Search for a target mean nearest-neighbour distance among crystals of space group I4/mmm that contain silicon

A crystal with a mean nearest-neighbour distance of 2.325 Å within 0.010 Å is sought among 8 crystals of space group I4/mmm that contain silicon. The calculations, performed one candidate at a time, employ PET-OMat-S in UPET 0.3.1.

The mean atomic mass of each candidate, already known, is listed below.

```json
[
  {"candidate": "DyMn2Si2", "mean atomic mass (u)": 65.7},
  {"candidate": "GdAg2Si2", "mean atomic mass (u)": 85.8},
  {"candidate": "VCo2Si2", "mean atomic mass (u)": 45.0},
  {"candidate": "LaSi2", "mean atomic mass (u)": 65.0},
  {"candidate": "NbSi2", "mean atomic mass (u)": 49.7},
  {"candidate": "TaSi2", "mean atomic mass (u)": 79.0},
  {"candidate": "Ni2Si", "mean atomic mass (u)": 48.5},
  {"candidate": "VSi2", "mean atomic mass (u)": 35.7}
]
```

As earlier results for crystals of space group I4/mmm that contain silicon show, candidates whose mean atomic mass is higher usually have a mean nearest-neighbour distance that is larger as well. The search is steered by this trend.

Calculation of the mean nearest-neighbour distance of DyMn2Si2, the first candidate, gives 2.493 Å. This result is too high, so a crystal with a lower mean atomic mass is chosen next: VCo2Si2, with a mean atomic mass of 45.0 u. It gives 2.321 Å. Accordingly, this is the crystal in question, and the search ends here.